### Locating a crystal with a chosen volume per atom among crystals of space group P4/mbm that contain carbon

Our target is a volume per atom of 13.7 Å³, within 0.2 Å³, among 13 crystals of space group P4/mbm that contain carbon. Candidates are calculated one at a time with PBE in VASP.

For guidance we list the known mean atomic mass of each candidate:

| candidate | mean atomic mass (u) |
|---|---|
| Pr2CrIr5C2 | 131.89 |
| Nb2MnC2 | 52.95 |
| Mg2NiIr5C2 | 109.24 |
| Nb2MnRu5C2 | 77.01 |
| NiW2C2 | 90.08 |
| Mg2FeIr5C2 | 108.96 |
| Ta2FeC2 | 88.35 |
| CeB2C2 | 37.15 |
| Mg2CrIr5C2 | 108.57 |
| Tm2VIr5C2 | 137.39 |
| Sc3Fe5C2 | 43.81 |
| Nb2NiC2 | 53.71 |
| Mn2OsC2 | 64.83 |

For crystals of space group P4/mbm that contain carbon, earlier results indicate that the volume per atom is mostly larger where the mean atomic mass is higher. We rely on this when choosing candidates.

The first candidate is Pr2CrIr5C2, with a volume per atom of 15.3 Å³.

Since the value is too high, the next candidate should have a lower mean atomic mass. We chose NiW2C2, with 90.08 u, and found 10.3 Å³.

A straight line through the last two results puts the target at a mean atomic mass of about 118.51 u. Of the candidates left, Mg2NiIr5C2 comes nearest, with 109.24 u, and it gives 12.7 Å³.

Our results, together with the rule that guided the search, narrow the mean atomic mass of the wanted crystal to a window from 109.24 u to 131.89 u. No untried candidate lies in that window, so the search ends here after three runs. The closest result was 12.7 Å³ for Mg2NiIr5C2.